In this example, runs with SevenNet-0 in SevenNet are made at different settings of biaxial strain in the (110) plane until the volume per atom of HfSi2GeO8 (I-4m2) lies within 0.020 Å³ of 10.262 Å³. The admissible settings are -1, 0, +1 and +2 %, and no values between them are computed.

At +2 %, the starting point, the result is 10.566 Å³. Result so far: too high. Physical basis for the next step: stretching a crystal usually gives it more volume. Next setting: +1 %, giving 10.462 Å³. A straight line through the last two points puts the target near -0.9 %. We run at -1 %, the nearest available setting, and obtain 10.253 Å³. The target is reached within the tolerance after three runs, and the search ends here.